# Matching a wanted mean nearest-neighbour distance within crystals of space group P6/mmm

We search 9 crystals of space group P6/mmm for a mean nearest-neighbour distance of 2.7778 Å, within 0.0300 Å. Each candidate is calculated in turn with CHGNet 0.3.0 in the chgnet package.

The known mean atomic mass of the candidates is as follows.

```json
[
  {"candidate": "CaPd5", "mean atomic mass (u)": 95.4},
  {"candidate": "Ti", "mean atomic mass (u)": 47.9},
  {"candidate": "CrB2", "mean atomic mass (u)": 24.5},
  {"candidate": "PrHg2", "mean atomic mass (u)": 180.7},
  {"candidate": "ZrP2", "mean atomic mass (u)": 51.1},
  {"candidate": "TiB2", "mean atomic mass (u)": 23.2},
  {"candidate": "LaCo5", "mean atomic mass (u)": 72.3},
  {"candidate": "MgMn6Sn6", "mean atomic mass (u)": 82.0},
  {"candidate": "CaMg9Co2", "mean atomic mass (u)": 31.4}
]
```

Earlier results for crystals of space group P6/mmm show that those with a higher mean atomic mass mostly have a larger mean nearest-neighbour distance. This guides the choice of candidate.

The search begins with LaCo5, which gives a mean nearest-neighbour distance of 2.5339 Å.

Too low. The next candidate should have a higher mean atomic mass. CaPd5, at 95.4 u, gives 2.7668 Å.

This crystal meets the target of 2.7778 Å. No more candidates need testing.